The aim was to find the biaxial strain in the (11-20) plane at which the mean nearest-neighbour distance of In3Ni2 (P-3m1) reached 2.6238 Å, within 0.0007 Å. This was determined by calculations with PBEsol in VASP. No settings other than 0, +0.5, +1 and +1.5 % could be used for the runs.

The first run, at 0 %, gave 2.6176 Å. The current value was too low, and because stretching a crystal usually moves its atoms apart, the search turned to the side this implied. At +1 % the result was 2.6276 Å. Drawing a straight line through the two most recent results gave an estimate of about +0.62 %. At +0.5 %, the nearest setting available, the value was 2.6233 Å. This value satisfied the tolerance set for the target, and the search finished after three runs in total.